### Searching among crystals of three elements for a target minimum direct gap

The aim here is to identify, among 15 crystals of three elements, a crystal whose minimum direct gap equals 0.78 eV within 0.10 eV. Candidates are calculated one after another with r2SCAN in VASP 6.6.1.

For each candidate, the mean nearest-neighbour distance has been determined in earlier calculations. These values are collected below.

\begin{tabular}{lr}
\hline
candidate & mean nearest-neighbour distance (Å) \\
\hline
LaLuS3 (C2/m) & 2.7069 \\
Zn5HgSe6 (Pm) & 2.4655 \\
HfSn3S8 (R-3m) & 2.5668 \\
HfSn3O8 (P-42m) & 2.0211 \\
Al5CuS8 (F-43m) & 2.3027 \\
Pb2TeS (Pmm2) & 2.9866 \\
InAlSb2 (R3m) & 2.7152 \\
Sr2SO5 (C2/m) & 1.7838 \\
KGaTe2 (I-42d) & 2.8481 \\
CsAuO (Cmcm) & 2.3456 \\
Ca3CdO4 (Cmmm) & 2.3804 \\
Ti3GeO8 (Pm) & 1.8212 \\
KClF4 (I4/mcm) & 1.9633 \\
Al5GaSb6 (P3m1) & 2.6719 \\
Li4HgP2 (R-3m) & 2.4809 \\
\hline
\end{tabular}

Earlier results for crystals of three elements show that those with a larger mean nearest-neighbour distance mostly have a smaller minimum direct gap, and this guides the choice of candidates.

1. The search begins with Ca3CdO4, whose minimum direct gap is calculated to be 3.45 eV.
2. Being too high, this value points to a crystal with a larger mean nearest-neighbour distance. Pb2TeS, with 2.9866 Å, is calculated next and gives 0.83 eV.

Accordingly, this is the crystal that was looked for, and no further candidates need be examined.